We want to find the biaxial strain in the (001) plane at which the minimum direct gap of Si3GeO8 (Immm) comes to 5.0 eV, to within 0.1 eV, using mBJ calculations in VASP. We did not relax the structures with the same method. They had been relaxed with PBEsol before these calculations. Only the settings 0, +0.75, +1.5 and +2.25 % are available for runs.

The search begins at 0 %, with a result of 5.6 eV. The first run already used the setting at the end of the range, and its value came out too high. Only settings on one side remain, so the next run used +1.5 %, which gave 5.2 eV. Drawing a straight line through the last two results puts the target at roughly +2.25 %. The next run was therefore at +2.25 %, the nearest available setting, and gives 5.0 eV. That result falls inside the tolerance, and the search ends after three runs.